This part looks for the biaxial strain in the (001) plane that gives Ba2TiTaO6 (P4/mmm) a mean nearest-neighbour distance of 2.1548 Å, within 0.0020 Å. All runs use PBE in SIESTA. The workflow supports runs at -3, -2, -1 and 0 % and at no other settings.

At 0 %, the first run gives 2.1876 Å. The value so far is too high. Since stretching a crystal usually moves its atoms apart, the next setting to try is −2 %, which gave 2.1670 Å. A linear estimate based on the last two runs gives about −3.2 %. The closest available choice is −3 %, which yields 2.1560 Å. That falls within the tolerance, which finishes the search after three runs.